# Screening crystals of space group C2/m by band gap

Which of 11 crystals of space group C2/m has a band gap of 2.7 eV, within 0.1 eV? The band gap is calculated for one candidate at a time with LDA in Quantum ESPRESSO. The structures were relaxed with PBEsol before these calculations. The mean atomic mass of each candidate is already known:

| candidate | mean atomic mass (u) |
|---|---|
| Ti5TaC6 | 41.0 |
| Al3Rh2Ir | 79.8 |
| NbNO | 41.0 |
| ScAl5N6 | 22.0 |
| Sr2HfRuO6 | 55.1 |
| CdSnO3 | 55.8 |
| TiO2 | 26.6 |
| ZrHf2CN2 | 81.4 |
| Ga2InCu3O6 | 45.1 |
| Nb2O5 | 38.0 |
| Sc2InN3 | 41.1 |

Among crystals of space group C2/m, those with a higher mean atomic mass mostly have a smaller band gap. Earlier results show this. The search uses it.

The first calculation, for ZrHf2CN2, gives 0.0 eV.

That is too low. The next candidate has a lower mean atomic mass. It is Nb2O5, at 38.0 u, and it gives 2.3 eV.

A straight line through the last two results puts the target at a mean atomic mass of about 30.5 u. Of the candidates left, TiO2 is closest, at 26.6 u. It gives 2.7 eV.

This is the crystal that was sought. The search ends.